Finding the strain along [001] under uniaxial stress that gives HfPtS4 (P2/m) the wanted density

At what strain along [001] under uniaxial stress does the density of HfPtS4 (P2/m) come to 7.066 g/cm³ (within 0.010 g/cm³)? To find out, we ran PBE+D3(BJ) calculations in GPAW 26.7.0. The available settings are -4.5, -3, -1.5 and 0 %, and no others can be run.

The first result, at 0 %, is 7.011 g/cm³. Given that stretching a crystal usually lowers its density, and with the last value too low, the search moves on to -3 %. That run gives 7.136 g/cm³. Drawing a straight line through the last two results puts the target near -1.3 %. We run the closest setting, -1.5 %, and get 7.069 g/cm³. With that, the result is inside the tolerance and no further runs are needed.